The question is at which biaxial strain in its plane the ionisation energy of GeSe (single layer) comes to 4.660 eV, within 0.030 eV. It was answered by calculations with LDA using GPAW 26.7.0. Calculations can be performed only at the following settings: 0, +0.8, +1.6 and +3.2 %.

The search was begun at 0 %, where 4.383 eV was obtained.

Since the first run, at the outermost setting, gave too low a value, only one direction was left open. Accordingly, +0.8 % was examined next, and 4.523 eV was obtained.

A straight line through the last two runs reaches the target at about +1.58 %. The nearest available setting, +1.6 %, gave 4.654 eV.

As this falls within the tolerance, no further settings were examined.